Target: a minimum direct gap of 0.492 eV, within 0.060 eV. The candidates are 11 crystals that contain antimony. Their minimum direct gap is calculated one by one with rev-vdW-DF2 in CP2K.

Each candidate already has a calculated mean nearest-neighbour distance. The values are as follows.

| candidate | mean nearest-neighbour distance (Å) |
|---|---|
| ScGe2SbTe5 (Cm) | 2.8460 |
| BSb (zinc blende) | 2.2894 |
| Na3SbS4 (I-43m) | 2.5942 |
| GeBi3SbTe7 (P3m1) | 3.0910 |
| ScGe2SbS5 (P3m1) | 2.6377 |
| Mg2SbN3 (Cmc2_1) | 2.0443 |
| BaLiSb (P-6m2) | 3.0762 |
| GeBi3SbSe7 (P3m1) | 2.8914 |
| ScGeSbTe4 (R3m) | 2.9508 |
| HgSbI2N (Amm2) | 2.4042 |
| Sb2S3 (R-3m) | 2.7550 |

Among crystals that contain antimony, a larger mean nearest-neighbour distance mostly goes with a smaller minimum direct gap. Earlier results show this. The choice of candidate follows from it.

First candidate: Na3SbS4. The calculation gives 1.681 eV. Too high. The next pick is GeBi3SbTe7, whose mean nearest-neighbour distance is larger, at 3.0910 Å. The result is 0.363 eV. A linear estimate from the last two results points to a mean nearest-neighbour distance near 3.0424 Å. The closest candidate left is BaLiSb, with 3.0762 Å. Its result is 0.608 eV. No crystal was found. By the guiding rule, the mean nearest-neighbour distance should lie between 3.0762 Å and 3.0910 Å. None of the remaining candidates has a mean nearest-neighbour distance in that window. The nearest value was 0.608 eV, for BaLiSb. The target was 0.492 eV.